## Finding the pressure that gives GaSe (R3m) a prescribed volume per atom

For GaSe (R3m), the volume per atom depends on the pressure. The aim is to find the setting that gives 22.3 Å³ within a tolerance of 0.1 Å³, and rev-vdW-DF2 calculations in VASP are used for this. Calculations can be carried out at the following settings only: 0, 1.5, 3 and 4.5 GPa.

A first run is made at 0 GPa, and a value of 24.9 Å³ is obtained.

The next setting is fixed by the observation that pressure lowers the volume per atom. As the present value is too high, the run is made at 3 GPa. It gives 23.0 Å³.

If the last two points are joined by a straight line, the target is met at roughly 4.1 GPa. At 4.5 GPa, the nearest setting that can be used, the result is 22.4 Å³.

The required value, 22.3 Å³, is reproduced within the tolerance, and the search is concluded.